# Biaxial strain in the (110) plane required for a given density of Ba2TiSnO6 (P4/mmm)

Question: at which biaxial strain in the (110) plane does the density of Ba2TiSnO6 (P4/mmm) reach 6.72 g/cm³, within 0.01 g/cm³? Calculations with PET-MAD-S 1.6+D3(BJ) in UPET 0.3.1 are used to answer it. For this search, runs are limited to -2.25, -1.5, -0.75 and 0 %.

Run 1 is made at 0 %. Result: 6.69 g/cm³.

The current value is too low. Since stretching a crystal usually lowers its density, the next run moves to -1.5 %, which gives 6.84 g/cm³.

With the target bracketed by -1.5 % and 0 %, the setting -0.75 % is tried next and gives 6.76 g/cm³.

The target of 6.72 g/cm³ lies between the results for -0.75 % and 0 %, two neighbouring settings, but neither result is within the tolerance. The search ends without a match. The closest result is 6.69 g/cm³, from 0 %. A straight line between the two results reaches 6.72 g/cm³ at about -0.32 %.